Screening crystals that contain barium for a target lattice thermal conductivity at 300 K

Goal: a lattice thermal conductivity at 300 K of 4.23 W/(m K), within 0.20 W/(m K), among 13 crystals that contain barium. Candidates are run singly with PET-OMat-S in UPET.

Each candidate's mean atomic mass is known in advance:

```
candidate   structure  mean atomic mass (u)
BaF2         fluorite                  58.4
Ba2ZrGeO6       Fm-3m                  53.5
Ba2HfTiO6        P4mm                  59.7
Ba2MgTeO6       Fm-3m                  52.3
Ba2SnO4        I4/mmm                  65.3
Ba2ZrSnO6       Fm-3m                  58.1
Ba2PI            R-3m                 108.1
BaCaLi2Sb2      P-3m1                  72.5
Ba2TiSnO6        P4mm                  53.7
Ba2PBr           R-3m                  96.4
BaTe        rock salt                 132.5
BaLiAs          P-6m2                  73.1
BaMg2Sb2        P-3m1                  85.9
```

For crystals that contain barium, earlier results link a higher mean atomic mass to a lower lattice thermal conductivity at 300 K in most cases. This trend guides which candidate comes next.

The first candidate is Ba2PBr, with a lattice thermal conductivity at 300 K of 1.54 W/(m K). To raise the value, Ba2SnO4 (mean atomic mass 65.3 u, so lower) is tried: 3.94 W/(m K). A straight line through the last two results puts the target at a mean atomic mass of about 61.5 u. Closest among those left is Ba2HfTiO6 (59.7 u), which gives 5.91 W/(m K). The results and the guiding rule place the required mean atomic mass between 59.7 u and 65.3 u, for a target of 4.23 W/(m K). No remaining candidate has a mean atomic mass in that range, so the search ends here. The nearest value obtained was 3.94 W/(m K), for Ba2SnO4.